Among 11 crystals that contain magnesium, we look for one with a Debye temperature of 275.1 K, to within 20.0 K. Candidates are calculated one after another with PET-OMAD-S in UPET 0.3.1. The table below lists the mean atomic mass of every candidate, known beforehand.

```
candidate,structure,mean atomic mass (u)
Mg2Cd2HgTe5,R3m,111.2
Mg2PdPt,C2/m,87.5
Mg2GaIn3O8,R-3m,42.2
MgAuSb,half-Heusler,114.3
CaMgO2,R-3m,24.1
MgS,wurtzite,28.2
MgSe,zinc blende,51.6
MgZn2Te3,P3m1,89.6
CaMgC2O6,R-3,18.4
Ba3MgS4,Pm-3m,70.6
MgTe,R3m,76.0
```

Among crystals that contain magnesium, a higher mean atomic mass mostly goes with a lower Debye temperature, as earlier results show. The search uses this to pick candidates. For the first candidate, CaMgO2, the result is 717.8 K. Above the target: the next choice is Mg2Cd2HgTe5, with a higher mean atomic mass of 111.2 u, giving 145.0 K. A straight line through the last two points reaches the target at a mean atomic mass near 91.4 u. Closest among the rest is MgZn2Te3, with 89.6 u, giving 203.7 K. A straight line through the last two results puts the target at a mean atomic mass of about 63.3 u. Of the remaining candidates, Ba3MgS4 comes nearest, at 70.6 u, and gives 278.2 K. This is the crystal sought. It was found after four runs.